**Tuning the mean nearest-neighbour distance of NaYAsBr (R3m) through the biaxial strain in the (0001) plane**

The aim of this part of the work was to locate the biaxial strain in the (0001) plane for which the mean nearest-neighbour distance of NaYAsBr (R3m) equals 2.9025 Å within a tolerance of 0.0020 Å. The calculations were carried out with PET-OMAD-S in UPET. Since runs are possible only at -2, -1, 0, +1 and +2 %, the answer is restricted to these values.

Starting at −2 %, we obtain 2.8562 Å. It is known that stretching a crystal usually moves its atoms apart. As the current result was too low, this pointed to 0 % as the next setting, and the run there gave 2.8793 Å. Drawing a straight line through the last two points suggests that the target is reached at roughly +2.0 %. At the nearest available setting, +2 %, the calculation yields 2.9036 Å. This value lies within the tolerance, so the search was complete after three runs.